Goal: find, among 13 crystals of space group Cmmm, a crystal whose shear modulus is 54 GPa give or take 3 GPa. Method: SevenNet-0, code: SevenNet, one crystal per run.

For each candidate, the formation energy is known from earlier calculations and is given in the following table.

```
candidate   formation energy (eV/atom)
ZrHf3N4                        −1.7706
ZrGe2SnO8                      −2.0165
ScNbO4                         −3.0020
Ni3PdSi8                       −0.3378
Al6CoNiRu4                     −0.7031
ThVB4                          −0.7090
YbPd3Pt2                       −0.5200
Bi4TeSeO4                      −0.9782
HfSnO4                         −2.6302
Co3IrSi8                       −0.4615
YbPd4Pt                        −0.4777
Ge3SnS4                        −0.2000
Ni3RuSi8                       −0.3962
```

A useful guide for crystals of space group Cmmm: in earlier results, a higher formation energy mostly came with a lower shear modulus. We choose candidates with this in mind.

Our first calculation is for YbPd3Pt2: 48 GPa.

Too low. The next candidate is Al6CoNiRu4, with a lower formation energy of −0.7031 eV/atom, and it gives 54 GPa.

The result lies within the tolerance, so this crystal is the one we wanted.